Task: find the biaxial strain in the (0001) plane at which the mean nearest-neighbour distance of K4BrCl3 (R-3m) reaches 3.1934 Å, within 0.0020 Å. Calculations use r2SCAN in the unnamed code. The run grid is fixed at 0, +1, +2 and +3 %. Points between these settings cannot be run.

Start at 0 %. Result: 3.1728 Å. The value so far is too low. Since stretching a crystal usually moves its atoms apart, the next setting is +1 %. It gives 3.1828 Å. A straight line through the last two runs reaches the target at about +2.1 %. The nearest available setting is +2 %. It gives 3.1929 Å. The target was 3.1934 Å. This result is within the tolerance, so the search stops.